The goal is a mean nearest-neighbour distance of 2.094 Å for Zr3HfO8 (Pmm2), within 0.001 Å. We vary the biaxial strain in the (001) plane and calculate with PBE in VASP. Calculations are available only at 0, +1, +2 and +3 %.

We start at +3 %. This gives 2.103 Å. So far the value is too high. The next setting is +2 %, chosen because stretching a crystal usually moves its atoms apart. It gives 2.094 Å. This is within the tolerance of the target, so the search stops.